The runs below seek the pressure at which SnO2 (rutile) has a density of 7.11 g/cm³, within 0.02 g/cm³. All of them were carried out with rigid-ion Morse in LAMMPS 22 Jul 2025. The settings available for runs are 0, 4, 8 and 12 GPa, and each run uses exactly one of them.

The first run, at 0 GPa, gives 6.97 g/cm³. The result up to here was too low. Given that pressure raises the density, the appropriate next setting was 4 GPa, and it gave 7.10 g/cm³. That result lies close enough to the target of 7.11 g/cm³, and no further runs were needed.